**Choice of a crystal among crystals that contain nitrogen by elastic constant C13**

Which of 13 crystals that contain nitrogen has an elastic constant C13 of 82 GPa, within 4 GPa? The elastic constant C13 is calculated with MACE-MPA-0 in MACE 0.3.16, one candidate at a time.

The volume per atom of each candidate is known from earlier calculations and is listed below.

```
candidate	volume per atom (Å³)
Li6NCl3 (P-3m1)	14.32
GaInN2 (R-3m)	11.30
Ta2V2CN3 (P3m1)	9.73
Sc4VN5 (R-3m)	10.81
GaBPN (P3m1)	12.17
Sc5Al2N7 (I-4m2)	13.36
HfVCrN3 (I4mm)	10.11
WMo2N3 (P-3m1)	9.95
Y2ScInN4 (R-3m)	13.49
Y2PN (P4/mmm)	19.03
AlIn4N5 (R-3m)	12.06
ZrTiCN (P4/mmm)	11.34
Hf3C2N (P-3m1)	12.22
```

Among crystals that contain nitrogen, a larger volume per atom has mostly gone with a lower elastic constant C13 in earlier results, and the search uses this as a guide.

First comes Li6NCl3. Its elastic constant C13 is 10 GPa. To raise the result, a crystal with a smaller volume per atom is taken: GaInN2 (11.30 Å³). Its result is 97 GPa. The last two results, joined by a straight line, call for a volume per atom near 11.82 Å³. Among those left, AlIn4N5 (12.06 Å³) is closest. It gives 101 GPa. The rule of thumb fails for AlIn4N5, whose result moved away from the target. The volume per atom does not settle the matter alone. To lower the result, a crystal with a larger volume per atom is taken: Sc5Al2N7 (13.36 Å³). Its result is 137 GPa. This goes against the rule of thumb: the value for Sc5Al2N7 lies further from the target. Other factors besides the volume per atom play a part. To lower the result, a crystal with a larger volume per atom is taken: Y2ScInN4 (13.49 Å³). Its result is 80 GPa. This is the crystal that was looked for, and the search stops here.